CsB2C6 (Amm2): volume per atom as a function of strain along [010] under uniaxial stress

The question is at which strain along [010] under uniaxial stress the volume per atom of CsB2C6 (Amm2) reaches 15.902 Å³, within 0.020 Å³. Calculations with PBE in VASP answer it. The permitted settings are -1.6, -0.8, 0, +0.8 and +1.6 %. Runs at other settings are not possible.

At +0.8 % the result is 15.864 Å³.

The value so far is too low. It is known that stretching a crystal usually gives it more volume. The next setting is chosen on the side this points to. That setting is +1.6 %. It gives 15.964 Å³.

The settings +0.8 % and +1.6 % are neighbours among those available. The target of 15.902 Å³ lies between their results. Neither result is within the tolerance. The closer of the two is +0.8 %, with 15.864 Å³. A straight line between the two results reaches the target at about +1.10 %.